What we want is the pressure at which Zn2Al2O5 (P6_3/mmc) has a lattice parameter c of 21.8556 Å, give or take 0.0200 Å. To find it, we run PBEsol+D3(BJ) calculations in SIESTA 5.4.2. Our options for the calculation are 0, 4, 8 and 12 GPa. Any answer has to be one of these.

We start at 0 GPa and get 22.0852 Å.

With the value too high, and given that pressure usually shortens the lattice parameters, the next setting to try is 4 GPa. It gives 21.9691 Å.

From a linear estimate based on the last two runs, the target should be near 7.9 GPa, so the next run is at 8 GPa, the nearest available, giving 21.8430 Å.

So we are within the tolerance of the target and can stop here.